### Ta2NbN3 (P-62m): matching a target volume per atom by adjusting the pressure

The question here is at which pressure the volume per atom of Ta2NbN3 (P-62m) reaches 11.25 Å³, within 0.02 Å³. We answer it with PET-MAD-S 1.6 calculations in UPET 0.3.1. Runs can be done at 0, 2, 4 and 8 GPa, but not at any setting in between or beyond.

At 0 GPa, the first result is 11.42 Å³.

The value we have is too high, and we know that pressure lowers the volume per atom. That points us to 4 GPa. This run gives 11.26 Å³.

This lies within the tolerance, and we stop here after two runs.